Pressure required for a given density of HfSnPb2O6 (P4/mmm)

The target is a density of 9.924 g/cm³ ± 0.040 g/cm³ for HfSnPb2O6 (P4/mmm). The pressure is varied, and each setting is evaluated with SevenNet-l3i5 in SevenNet 0.13.0. Calculations are available only at 0, 4, 8 and 16 GPa.

Starting at 0 GPa gave 9.451 g/cm³. Because pressure raises the density, a result that is too low indicates on which side the next setting lies. 8 GPa was therefore run, giving 9.911 g/cm³. This is within the tolerance of the target, and the search was ended after two runs.